### The formation energy of crystals that contain tantalum and the selection of a candidate

Among 12 crystals that contain tantalum, the aim is to find one with a formation energy of −2.83 eV/atom, within 0.10 eV/atom, calculating one candidate at a time with r2SCAN in the unnamed plane-wave code.

From earlier calculations, the volume per atom is available for every candidate. These values appear in the table that follows.

```
candidate   structure  volume per atom (Å³)
TaNbTe5Se3         P1                27.521
TaAg4            I4/m                17.104
TaW2Ge6          C222                15.381
Ta2WCN2         P-6m2                10.780
TaNbMoP3         P3m1                15.383
TaAlO4             Pc                 9.730
Ta2V2CN3         Fmm2                 9.880
TaNbMo           P3m1                17.134
TaNb2N3         P-62m                10.836
Ti2TaNbRu4       Pmmm                15.040
ZrTiTa2W2        Pmma                17.960
Zr2TaMoSi4       Pmm2                16.839
```

The choice of the next candidate draws on earlier results for crystals that contain tantalum: there, a larger volume per atom mostly accompanies a higher formation energy. The first candidate is Zr2TaMoSi4, with a formation energy of −0.40 eV/atom. To bring the value down, the next candidate is TaAlO4, whose volume per atom is smaller at 9.730 Å³. The result is −3.17 eV/atom. From a straight line through the last two points, a volume per atom of about 10.603 Å³ should meet the target. The nearest candidate left is Ta2WCN2, at 10.780 Å³, giving −0.75 eV/atom. Since the value is too high, a crystal with a smaller volume per atom is chosen next. This is Ta2V2CN3, with 9.880 Å³, and it gives −1.02 eV/atom. After four runs, the search ends without a match. Going by the results so far and the rule that guided the search, the wanted crystal should have a volume per atom between 9.730 Å³ and 9.880 Å³, yet none of the untried candidates falls in that range. The closest result was that of TaAlO4, with −3.17 eV/atom.